Screening crystals that contain arsenic by band gap

We searched 10 crystals that contain arsenic for one with a band gap of 1.502 eV, within 0.040 eV, computing the band gap of each candidate in turn with G0W0@PBE in VASP. We took structures that had already been relaxed with PBE. The table gives the known mean atomic mass of every candidate.

| candidate | structure | mean atomic mass (u) |
|---|---|---|
| Al3As2P | Cmc2_1 | 43.63 |
| AlGa2As2P | P3m1 | 57.87 |
| Ga4As3P | I-42m | 66.83 |
| Al2Ga2As3P | Fmm2 | 56.14 |
| AlGaAsP | R3m | 50.65 |
| AlGa2InAs2P2 | Pm | 61.63 |
| CsAu3AsCl | P3m1 | 139.03 |
| Zr4Co4Sb3As | P-43m | 86.74 |
| Al4AsP3 | R3m | 34.47 |
| Al3Sb2As | P3m1 | 66.56 |

Since crystals that contain arsenic with a higher mean atomic mass have mostly shown a smaller band gap in earlier results, the candidates are chosen with this in mind.

For Zr4Co4Sb3As, the first candidate, the band gap is 1.236 eV. The result is under the target, so the next choice was Ga4As3P, with its lower mean atomic mass of 66.83 u. It gives 1.263 eV. Since the result is too low, we chose AlGaAsP, whose mean atomic mass is lower at 50.65 u, and obtained 1.872 eV. Joining the last two results by a straight line suggests a mean atomic mass of roughly 60.48 u. The closest remaining candidate is AlGa2InAs2P2, at 61.63 u, which yields 1.280 eV. A straight line through the last two results puts the target at a mean atomic mass of about 57.51 u. Of the remaining candidates, AlGa2As2P (57.87 u) comes nearest, and it gives 1.504 eV. The result falls within the tolerance, so this is the crystal the search was looking for.